### Maximum zone-centre phonon frequency without LO shift among crystals that contain cadmium

Among 13 crystals that contain cadmium, find one with a maximum zone-centre phonon frequency without LO shift of 479.01 cm⁻¹ to within 10.00 cm⁻¹. Each candidate needs its own vdW-DF-cx calculation in SIESTA.

The known values of mean atomic mass for the candidates are as follows.

<table>
<tr><th>candidate</th><th>structure</th><th>mean atomic mass (u)</th></tr>
<tr><td>ZnCdSeS</td><td>P3m1</td><td>72</td></tr>
<tr><td>CdSnO2</td><td>P4mm</td><td>66</td></tr>
<tr><td>HfCd2</td><td>cubic Laves</td><td>134</td></tr>
<tr><td>ZnCdSe2</td><td>R3m</td><td>84</td></tr>
<tr><td>MgCdSeS</td><td>P3m1</td><td>62</td></tr>
<tr><td>RbCdSb</td><td>P4/nmm</td><td>107</td></tr>
<tr><td>CdSnPbH2</td><td>P3m1</td><td>88</td></tr>
<tr><td>Cd2HgSeS2</td><td>P3m1</td><td>95</td></tr>
<tr><td>CdCoF4</td><td>Cmmm</td><td>41</td></tr>
<tr><td>MgZn2CdO4</td><td>Amm2</td><td>41</td></tr>
<tr><td>LiMgCd</td><td>half-Heusler</td><td>48</td></tr>
<tr><td>AlCdSbSe</td><td>R3m</td><td>85</td></tr>
<tr><td>CdSn2Se2S</td><td>P3m1</td><td>90</td></tr>
</table>

Among crystals that contain cadmium, a higher mean atomic mass mostly goes with a lower maximum zone-centre phonon frequency without LO shift. We use this to choose the next candidate. Our first choice is MgCdSeS. The calculation gives 321.75 cm⁻¹. The result is below the target. We move to CdCoF4, with a lower mean atomic mass of 41 u. Its result is 482.55 cm⁻¹. That matches 479.01 cm⁻¹. The search ends after two runs.